**Searching crystals of space group Fm-3m for a target minimum direct gap**

This memo tracks a search through 9 crystals of space group Fm-3m for a minimum direct gap of 5.058 eV, within 0.200 eV. Each candidate is run separately with PBE0@PBE in GPAW. We did not relax the structures in this step. That had already been done with PBE. Here is the known mean atomic mass for every candidate.

```
candidate  mean atomic mass (u)
Ba2SbPO6                  52.34
Cs2GeF6                   50.27
Rb2SiF6                   34.78
Na2YAuCl6                 54.46
Sr2ZrGeO6                 43.51
Sr2SbPO6                  42.40
Cs2SnI6                  127.33
Cs2SiF6                   45.32
K2SiF6                    24.47
```

Earlier work on crystals of space group Fm-3m gives a useful rule of thumb: higher mean atomic mass, mostly smaller minimum direct gap. That is what steers the next pick. The first candidate is Cs2SnI6, and its minimum direct gap comes out at 1.698 eV. We fell short, so the next pick has a lower mean atomic mass. That is Na2YAuCl6, with 54.46 u, giving 4.362 eV. Linear estimate from the last two results: a mean atomic mass of about 35.42 u. Among the candidates left, Rb2SiF6 is closest (34.78 u) and gives 9.980 eV. From the last two runs, a linear estimate suggests a mean atomic mass near 52.02 u. Ba2SbPO6 is closest among the rest at 52.34 u, and it comes out at 4.890 eV. This is the crystal we were looking for, so the search stops after four runs.